## Crystals that contain gallium: picking one by its minimum optical phonon frequency

Among 12 crystals that contain gallium, we want the one that reaches a minimum optical phonon frequency of 84.4 cm⁻¹, within 2.0 cm⁻¹. We compute the minimum optical phonon frequency with PBEsol in the unnamed plane-wave code, one crystal after another. Earlier calculations tell us the bulk modulus of all the candidates. Let us write them down.

| candidate | structure | bulk modulus (GPa) |
|---|---|---|
| AlGaIn2AsP3 | Cm | 72.2 |
| Sc2GaInO6 | R3 | 185.1 |
| ScGaO3 | C2/m | 153.5 |
| Al2Ga4Sb3As3 | P3m1 | 59.7 |
| Ga3In2N5 | I-4m2 | 163.9 |
| GaAu5P | P4/mmm | 134.6 |
| GaIn2P3 | P3m1 | 70.9 |
| Al2Ga4P3N3 | P3m1 | 116.5 |
| CaZn3Ga | I4mm | 64.7 |
| ZnGaIn3CdO8 | R3m | 148.9 |
| Ga2InAs3 | Imm2 | 60.8 |
| TaGaCd2P4 | Pmm2 | 72.0 |

Earlier results for crystals that contain gallium show that those with a higher bulk modulus mostly have a higher minimum optical phonon frequency. We use that to pick which candidate to try.

We start with TaGaCd2P4, and its minimum optical phonon frequency comes out at 35.6 cm⁻¹. Since we're below the target, we try GaAu5P, with its higher bulk modulus of 134.6 GPa. It gives 35.9 cm⁻¹. Too low. We move to a higher bulk modulus and take Ga3In2N5, whose bulk modulus is 163.9 GPa. It gives 85.3 cm⁻¹. That matches what we want, so this crystal is our answer.